We have 13 crystals of space group Immm and want one whose minimum direct gap is 1.01 eV, give or take 0.10 eV. We calculate the minimum direct gap for one candidate after another with WC in FLEUR. Before these calculations, we relax the crystal structures with a different method, PBEsol. Here is the mean atomic mass for all the candidates, known before we begin:

```
candidate  mean atomic mass (u)
YAl2N3                       31
AlGa2N3                      35
YIn2N3                       60
Al2InN3                      35
Sc2InN3                      41
Sc2GaN3                      34
Si3SnO8                      28
Ge3SnO8                      39
Zr2HfO6                      51
YGa2N3                       45
Al2GaN3                      28
Mg3Zn2O5                     28
Ag5Br2Cl3                    81
```

Earlier results for crystals of space group Immm show that those with a higher mean atomic mass mostly have a smaller minimum direct gap. We use that to pick which candidate to try.

First up is Sc2InN3. It comes out at 1.60 eV.

The result is above the target, so we go for a higher mean atomic mass. With YGa2N3, at 45 u, we get 0.97 eV.

That matches what we want, so this crystal is our answer.